## The pressure at which PdTe2 (CdI2 type) reaches a given Fermi velocity

The task is to find the pressure at which PdTe2 (CdI2 type) has a Fermi velocity of 6.86 ×10⁵ m/s, within 0.02 ×10⁵ m/s. The runs use PBEsol in GPAW. Only the following settings are available: 0, 1, 2 and 3 GPa.

First run: 0 GPa, giving 6.72 ×10⁵ m/s. A value that is too low at an end setting leaves one direction open. The search takes that direction. 2 GPa gives 7.00 ×10⁵ m/s.

From the last two runs, a straight line puts the target at about 1.0 GPa. At 1 GPa the value is 6.85 ×10⁵ m/s. The target was 6.86 ×10⁵ m/s. This result is within the tolerance, so the search ends.